To find the pressure at which the lattice parameter c of La2NiSiS6 (P4/mmm) comes to 8.871 Å (within 0.020 Å), I ran PET-OMat-S calculations in UPET. Keep in mind that calculations could only be done for 0, 5, 10 and 15 GPa.

The first run, at 0 GPa, gives 9.166 Å. Here the physics helps: pressure usually shortens the lattice parameters. With the current value too high, the search moves to 10 GPa, giving 8.879 Å. Close enough: the result is within tolerance, and two runs were needed in total.